Screening films with (10-10) faces by ionisation energy

Using PBEsol in Quantum ESPRESSO, the ionisation energy was calculated for one candidate at a time, to find which of 11 films with (10-10) faces reaches 4.400 eV, within 0.100 eV.

For reference, here is the band gap of every candidate, taken from previous calculations.

```json
[
  {"candidate": "Ge(10-10)", "crystal structure": "R-3", "film": "9.3 Å, H-capped", "band gap (eV)": 0.322},
  {"candidate": "ScAl2N3(10-10)", "crystal structure": "–", "film": "8 Å, Sc at the surface", "band gap (eV)": 1.736},
  {"candidate": "K2GeF6(10-10)", "crystal structure": "P-3m1", "film": "4.9 Å", "band gap (eV)": 5.884},
  {"candidate": "SiO2(10-10)", "crystal structure": "P3_121", "film": "10.0 Å", "band gap (eV)": 3.872},
  {"candidate": "Ga3As2P(10-10)", "crystal structure": "P6_3mc", "film": "3.4 Å", "band gap (eV)": 1.762},
  {"candidate": "ScGaN2(10-10)", "crystal structure": "R-3m", "film": "3.6 Å", "band gap (eV)": 0.962},
  {"candidate": "CuCl(10-10)", "crystal structure": "wurtzite", "film": "9.7 Å", "band gap (eV)": 1.245},
  {"candidate": "AlGa5N6(10-10)", "crystal structure": "P31m", "film": "4.8 Å", "band gap (eV)": 1.426},
  {"candidate": "ZnSe(10-10)", "crystal structure": "wurtzite", "film": "3.5 Å", "band gap (eV)": 2.285},
  {"candidate": "MgO(10-10)", "crystal structure": "P6_3/mmc", "film": "18.1 Å", "band gap (eV)": 3.116},
  {"candidate": "Ga5InN6(10-10)", "crystal structure": "P31m", "film": "9.7 Å", "band gap (eV)": 1.486}
]
```

Among films with (10-10) faces, a larger band gap has mostly gone with a higher ionisation energy in earlier results, and the search uses this. A first calculation for Ga3As2P(10-10) yields an ionisation energy of 5.309 eV. Too high, so we looked for a smaller band gap. The choice is Ge(10-10), whose band gap is 0.322 eV, and the result is 4.425 eV. That matches the target of 4.400 eV, and the search ends with this crystal.